On the strain along [001] under uniaxial stress at which ZrH2 (I4/mmm) attains a prescribed c-axis Drude plasma energy

To find the strain along [001] under uniaxial stress that brings the c-axis Drude plasma energy of ZrH2 (I4/mmm) to 3.88 eV within 0.01 eV, a series of r2SCAN calculations was run in the unnamed code. Calculations are, however, available only at -3.6, -2.4, -1.2 and 0 %, so the answer must be drawn from these settings alone.

A first calculation at 0 % produces 3.75 eV. -1.2 % is taken next, because the first run, made at the outermost setting, returned a value that was too low and so left only one direction open. The value at -1.2 % is 3.83 eV. Taking the last two results to lie on a straight line gives an estimate of about -1.9 %, and the run is made at the nearest available setting, -2.4 %. It gives 3.88 eV. With the target met to within the tolerance, nothing further is required.